### Search over biaxial strain in the (0001) plane for a given density of In2CS (P3m1)

The runs below seek the biaxial strain in the (0001) plane at which In2CS (P3m1) has a density of 5.61 g/cm³, within 0.01 g/cm³. All of them were carried out with PBEsol in the unnamed plane-wave code. Runs can be carried out at -1, 0, +1 and +2 % and at no other settings.

The search begins at 0 %, where the result is 5.52 g/cm³. The value so far was too low, and since stretching a crystal usually lowers its density, the search moved to -1 %, which gave 5.61 g/cm³. That result lies close enough to the target of 5.61 g/cm³, and no further runs were needed.